We now ask at which biaxial strain in the (0001) plane the density of TaNbCN (P3m1) reaches 12.05 g/cm³, to within 0.04 g/cm³, and we answer this with calculations using PBEsol in VASP. The calculations, however, can be carried out only at -2.4, -1.2, 0, +1.2 and +2.4 %, so any answer has to come from among these settings.

The first run, at 0 %, gives 11.66 g/cm³. To correct a value that is too low, we use the fact that stretching a crystal usually lowers its density. It points to -1.2 % as the next setting, for which we find 11.86 g/cm³. The straight line through the two most recent runs crosses the target at about -2.3 %. Taking the closest available setting, -2.4 %, we find 12.07 g/cm³. This meets the target of 12.05 g/cm³ within the tolerance, which brings the search to an end.